### The change in volume per atom of NiPtSi (P6_3/mmc) as a function of pressure, and where it meets the target

To see at which pressure NiPtSi (P6_3/mmc) attains a change in volume per atom of -3.64 %, within 0.20 %, we run a sequence of calculations with PET-OMAD-S in UPET. The calculations are limited to a fixed set of settings, namely 2.5, 5, 7.5 and 10 GPa, and no values in between are available.

A first run at 2.5 GPa yields -1.12 %. With the first run at one end of the range and its value too high, there is only one direction left to search. 7.5 GPa comes next and yields -3.14 %. The last step went the right way but not far enough, so we go on to 10 GPa. This gives -4.06 %. No setting delivers a result within the tolerance. The target of -3.64 % is bracketed by the adjacent settings 7.5 GPa and 10 GPa, but neither one is close enough. We therefore report 10 GPa, with -4.06 %, as the nearest, and note that a linear estimate puts the target at about 8.9 GPa.